### Progress report: searching crystals of two elements for a given effective electron mass

The question is which of 11 crystals of two elements has an effective electron mass of 0.051 mₑ, within 0.010 mₑ. I answer it by calculating the candidates one after another with PW91 in VASP. I start from earlier calculations, which give the band gap for every candidate:

| candidate | structure | band gap (eV) |
|---|---|---|
| Al2O3 | R3m | 4.1 |
| GeTe | R3m | 0.6 |
| SiGe | R-3m | 0.4 |
| PbTe | rock salt | 0.8 |
| CdSe | zinc blende | 0.5 |
| AlN | zinc blende | 3.3 |
| Nb2O5 | C2/m | 2.1 |
| Li2Se | antifluorite | 3.0 |
| Si3Ge | P3m1 | 0.4 |
| PbSe | rock salt | 0.4 |
| BeTe | zinc blende | 2.0 |

Earlier results for crystals of two elements show that those with a larger band gap mostly have a larger effective electron mass, and I used this to guide my choice. The first calculation, for Nb2O5, gives 0.683 mₑ. Above target, so the next candidate is SiGe, with a smaller band gap of 0.4 eV. It gives 0.047 mₑ. This is the crystal I was looking for, so the search ends after two runs.